The search covers 13 crystals with the cubic perovskite structure, with a lattice parameter a of 4.2875 Å, within 0.0800 Å, as the aim. One candidate at a time is calculated with r2SCAN in VASP. The candidates and their known mean atomic mass are these:

```
candidate,mean atomic mass (u)
CsSrH3,45
CaTlBr3,97
CsGeCl3,62
LaAlO3,43
CsCdH3,50
KAgF3,41
YBO3,30
BaBiO3,79
HfPbS3,96
CsPbI3,144
NaMnH3,16
CsZnH3,40
CaMoO3,37
```

Earlier results for crystals with the cubic perovskite structure show that those with a higher mean atomic mass mostly have a larger lattice parameter a. The choice of candidate follows this rule. The search starts with NaMnH3, which gives 3.7427 Å. This result is too low, so a crystal with a higher mean atomic mass is taken next: CsZnH3, with a mean atomic mass of 40 u. It gives 4.0927 Å. The last two results, joined by a straight line, point to a mean atomic mass of about 53 u. Of the remaining crystals, CsCdH3, with 50 u, is closest and gives 4.3020 Å. This crystal matches the target, and the search ends here.